Calculations with LDA (CP2K) were used to establish which strain along [0001] under uniaxial stress brings the mean nearest-neighbour distance of Zn2TeSe (R3m) to 2.479 Å, with a tolerance of 0.001 Å. Only the settings 0, +1, +2 and +3 % were accessible in the calculations.

The search begins at 0 %, where the result is 2.469 Å. Given that stretching a crystal usually moves its atoms apart, and that the value so far is too low, the next setting is +1 %. It gives 2.475 Å.

Joining the last two runs by a straight line gives an estimate of about +1.7 %, and the closest setting that can be used, +2 %, gives 2.481 Å. The settings +1 % and +2 % are neighbours among those available, and the target of 2.479 Å lies between their results. Neither result is within the tolerance, however. The closer of the two is +2 %, with 2.481 Å, and a straight line between the two results reaches 2.479 Å at about +1.7 %.